Which of 14 crystals that contain cadmium has an elastic constant C12 of 79.2 GPa, within 2.0 GPa? To answer this, candidates are calculated one after another using PET-OMat-S in UPET.

The candidates and their mean nearest-neighbour distance, as obtained in earlier calculations, are tabulated below.

```json
[
  {"candidate": "GaCd6Bi (R-3m)", "mean nearest-neighbour distance (Å)": 3.05},
  {"candidate": "LiCdBi (P4/nmm)", "mean nearest-neighbour distance (Å)": 3.04},
  {"candidate": "TiCdCu2S4 (I-42m)", "mean nearest-neighbour distance (Å)": 2.34},
  {"candidate": "Mg2ZnCdO4 (P3m1)", "mean nearest-neighbour distance (Å)": 2.02},
  {"candidate": "Zn2CdSe3 (P6_3mc)", "mean nearest-neighbour distance (Å)": 2.52},
  {"candidate": "Cd4Te3S (Pm-3m)", "mean nearest-neighbour distance (Å)": 3.00},
  {"candidate": "BaCd2Sb2 (P-3m1)", "mean nearest-neighbour distance (Å)": 3.07},
  {"candidate": "Mg3Zn2CdTe6 (P3m1)", "mean nearest-neighbour distance (Å)": 2.75},
  {"candidate": "La2CdP2Te (P-6m2)", "mean nearest-neighbour distance (Å)": 2.74},
  {"candidate": "Y2CdPdSn4 (P4/mmm)", "mean nearest-neighbour distance (Å)": 3.16},
  {"candidate": "CdPb4Te4S (R3m)", "mean nearest-neighbour distance (Å)": 3.14},
  {"candidate": "Ti2CdSiO6 (P-3m1)", "mean nearest-neighbour distance (Å)": 1.97},
  {"candidate": "MgZnCd2S4 (I-4)", "mean nearest-neighbour distance (Å)": 2.43},
  {"candidate": "CdGePN (P3m1)", "mean nearest-neighbour distance (Å)": 2.07}
]
```

Earlier results for crystals that contain cadmium show that those with a larger mean nearest-neighbour distance mostly have a lower elastic constant C12, and this guides the choice of candidates. Starting with Cd4Te3S gives an elastic constant C12 of 29.1 GPa. This is too low, so a crystal with a smaller mean nearest-neighbour distance comes next: TiCdCu2S4, whose mean nearest-neighbour distance is 2.34 Å. It gives 66.0 GPa. Drawing a straight line through the two latest results gives a mean nearest-neighbour distance of about 2.10 Å. CdGePN, with 2.07 Å, is the nearest of those remaining and gives 55.4 GPa. The result for CdGePN moved away from the target, against the rule of thumb, so the mean nearest-neighbour distance is evidently not the only factor. The search continues. With the value below the target, a candidate with a smaller mean nearest-neighbour distance is needed, and Ti2CdSiO6 (1.97 Å) gives 146.0 GPa. A straight line through the two most recent results gives an estimated mean nearest-neighbour distance of 2.04 Å for the target. Mg2ZnCdO4, whose mean nearest-neighbour distance of 2.02 Å is the nearest available, gives 80.2 GPa. This crystal is therefore the one being looked for.